Goal: find, among 9 crystals of space group P6/mmm, a crystal with a mean nearest-neighbour distance of 2.475 Å, within 0.020 Å. We run PBEsol in Quantum ESPRESSO 7.5 on one candidate at a time. The table below gives the mean atomic mass for all candidates, known in advance.

\begin{tabular}{lr}
\hline
candidate & mean atomic mass (u) \\
\hline
InNi & 86.8 \\
YRu3Sn2 & 104.9 \\
RhSn & 110.8 \\
NbGa2 & 77.5 \\
TiCo6Ge6 & 64.4 \\
KIn9Ni2 & 99.2 \\
VCo6Si6 & 44.1 \\
YFe5 & 61.4 \\
NbCo6Si6 & 47.3 \\
\hline
\end{tabular}

So to pick the next candidate, we lean on what earlier results show for crystals of space group P6/mmm: those with a higher mean atomic mass mostly have a larger mean nearest-neighbour distance.

Our first calculation is for KIn9Ni2, and it gives 2.788 Å. The value being too high, the search turns to NbCo6Si6, which has a lower mean atomic mass (47.3 u). Its calculated value is 2.342 Å. Fitting a straight line through the last two results, we'd want a mean atomic mass of roughly 62.8 u. YFe5 comes closest among the rest at 61.4 u. It gives 2.476 Å. This one meets the target of 2.475 Å within the tolerance, which makes it the crystal we were after.